Finding the biaxial strain in the (0001) plane that gives CoNiSi4 (R-3m) the wanted mean nearest-neighbour distance

We want to find the biaxial strain in the (0001) plane at which CoNiSi4 (R-3m) has a mean nearest-neighbour distance of 2.2876 Å, within 0.0010 Å. The runs are done with PBEsol in VASP 6.6.1. Keep in mind that calculations are available only at -2, -1, 0, +1 and +2 %, so the answer has to be one of these settings.

We start at 0 % and obtain 2.2908 Å. So far the result is too high. Recall that stretching a crystal usually moves its atoms apart. Following that, we try -2 % next and obtain 2.2773 Å. The target lies between the results at -2 % and 0 %, so we try -1 %, which lies between them. It gives 2.2849 Å. Neither -1 % nor 0 % gives a result within the tolerance, although the target of 2.2876 Å lies between them and they are adjacent settings. The closest result is the one for -1 %, namely 2.2849 Å. A straight-line estimate between the two places the target at about -0.5 %.